# Which strain along [0001] under uniaxial stress gives the wanted volume per atom for Co5Pd3 (P-6m2)

Target: a volume per atom of 12.83 Å³ for Co5Pd3 (P-6m2), within 0.01 Å³. The setting to vary is the strain along [0001] under uniaxial stress. All runs use MACE-MPA-0 in MACE 0.3.16. Only -0.5, 0, +0.5 and +1 % can be used. Other settings are not available for runs.

A first calculation at 0 % gives 12.79 Å³. The value so far is too low. It is known that stretching a crystal usually gives it more volume. The next setting is therefore +1 %. It gives 12.86 Å³. A straight line through the last two runs reaches the target at about +0.57 %. The nearest available setting is +0.5 %. It gives 12.83 Å³. The target is met. The search ends here, after three runs.